I sought the thickness of a film with (11-20) faces at which the minimum direct gap of NaLaSeO (R3m) reaches 2.4 eV within 0.1 eV, using PBE calculations in the unnamed plane-wave code. Calculations can be carried out only at the following settings: 4, 8, 12 and 16 Å.

The first run, at 4 Å, gave 2.7 eV. Starting from an extreme setting gave a value that was too high. With every remaining setting on one side, 12 Å was tried next, and the result was 1.8 eV. The target lies between the results at 4 Å and 12 Å, so I next ran at 8 Å, between the two, and obtained 2.4 eV. This lies within the tolerance around the target of 2.4 eV, so I ended the search after three runs.